**Locating a desired effective hole mass among crystals that contain antimony**

To find a crystal with an effective hole mass of 1.663 mₑ (tolerance 0.070 mₑ) among 15 crystals that contain antimony, we calculated candidates individually with PBE+D3(BJ) in VASP.

The minimum direct gap of each candidate, known from earlier calculations, is listed in the following table.

```
candidate,structure,minimum direct gap (eV)
Sb2SeSI2,P2_1/m,1.4
BiSbS2I2,Pmn2_1,1.7
CdSbS3,C2/m,1.2
GaSbI3Cl3,P3,1.8
Al4Sb3As,P-43m,0.9
PbSb2O6,R3,1.4
Sb2Te2S,R3m,0.4
Sb2TeSeS,P2/m,0.4
BiSbI3Cl3,P3,2.2
Bi3SbS6,R3m,0.4
ScSbTe2Se,P2_1/m,0.7
NbSbF8,Cmmm,2.1
Ca4SbI5,I4/mmm,1.7
Sb4TeSeS2I4,Pm,1.1
TaSbF8,Cmmm,2.5
```

In earlier results for crystals that contain antimony, those with a larger minimum direct gap were mostly found to have a larger effective hole mass, and the candidates were selected accordingly.

1. With Ca4SbI5 as the first candidate, the effective hole mass is 0.578 mₑ.
2. With the value below the target, we turned to TaSbF8, whose minimum direct gap is larger at 2.5 eV, giving 1.948 mₑ.
3. From the last two results, a straight line meets the target at a minimum direct gap of roughly 2.3 eV. Among those left, BiSbI3Cl3 is nearest with 2.2 eV, and its result is 1.631 mₑ.

The target is reached for BiSbI3Cl3, at 1.631 mₑ, after three runs in total.